Among 8 crystals that contain cadmium, I looked for one with a band gap of 1.1 eV, within 0.1 eV. I calculated the band gap with PBE+D3 in VASP, one candidate at a time. The geometries were relaxed with PBEsol in a separate step before I ran these calculations. Here are the candidates with their mean atomic mass, which I had before the search.

| candidate | mean atomic mass (u) |
|---|---|
| Zn3CdO4 (Pm) | 46.6 |
| CdHgSeS (R3m) | 106.0 |
| Zn3CdSe4 (Pm) | 78.1 |
| Zn5CdS6 (P3m1) | 52.6 |
| ZnBe6CdO8 (Imm2) | 22.5 |
| Cd4Hg4TeSe4S3 (R3m) | 112.0 |
| Zn3CdS4 (Pm) | 54.6 |
| Zn3CdTe4 (Pm) | 102.4 |

Among crystals that contain cadmium, the earlier calculations mostly pair a higher mean atomic mass with a smaller band gap. I applied this rule only to crystals that contain cadmium when choosing the next candidate.

I calculated Cd4Hg4TeSe4S3 first. The result was 0.0 eV. To bring the value up, I turned to a crystal with a lower mean atomic mass. That was Zn3CdSe4, at 78.1 u, which gave 1.1 eV. The value is close enough to 1.1 eV, so this crystal is the one I wanted, found after two runs.